### A target formation energy among crystals of space group Cmme

Here we have 9 crystals of space group Cmme, and we want the one whose formation energy is -0.341 eV/atom, give or take 0.020 eV/atom. The formation energy of each candidate gets calculated with r2SCAN in GPAW, one after the other.

Earlier calculations have the mean nearest-neighbour distance for all the candidates, listed below.

| candidate | mean nearest-neighbour distance (Å) |
|---|---|
| NbW | 2.7483 |
| AgMo | 2.6869 |
| WMoSi4 | 2.5886 |
| TaW | 2.7399 |
| WMo | 2.7354 |
| NbMo | 2.7294 |
| Hf4CN2 | 2.2432 |
| TiMo | 2.6710 |
| HfMoSi4 | 2.6124 |

Here is what guides the choice: among crystals of space group Cmme, a larger mean nearest-neighbour distance mostly goes with a higher formation energy, going by earlier results. The search opens with WMoSi4, with a formation energy of -0.382 eV/atom. The result lies below the target. The next candidate therefore has a larger mean nearest-neighbour distance, namely HfMoSi4 at 2.6124 Å, and gives -0.333 eV/atom. That matches -0.341 eV/atom, so the search ends here after two runs.